## A wanted volume per atom among crystals of 5 elements: search notes

I look among 12 crystals of 5 elements for one with a volume per atom of 25.4 Å³, to within 0.7 Å³. Each candidate is calculated in turn with MACE-MPA-0+D3(BJ) in MACE 0.3.16.

The mean atomic mass of each candidate, known before the search:

```
candidate        structure  mean atomic mass (u)
MgGa2In2CdO8            Pm                  45.3
BaSr2Ti4PbO12       P4/mmm                  45.2
Mg3ZnSi2Ge2O12          P1                  26.6
ZrHfSiGeO8             I-4                  41.5
Zn2Ag4Si2S7O            P1                  53.7
CaLiGeHO4             P2_1                  23.1
AlGa3In4Se4S4           Pm                  71.2
Ga3In3Sb4AsP            Cm                  95.5
Al4Ga2In2Te3Se5         Pm                  78.4
CaZrTiPbO6              Pm                  48.2
BaZrHfSnO6            Fmm2                  62.2
MgSc3HfIn3O12           C2                  43.7
```

For crystals of 5 elements, earlier results suggest that the volume per atom is mostly larger where the mean atomic mass is higher. I pick candidates on that basis.

1. I start with Al4Ga2In2Te3Se5: 28.0 Å³.
2. Above target, so I go to AlGa3In4Se4S4, with a lower mean atomic mass of 71.2 u, and get 25.9 Å³.

This crystal meets the target of 25.4 Å³, and the search is over.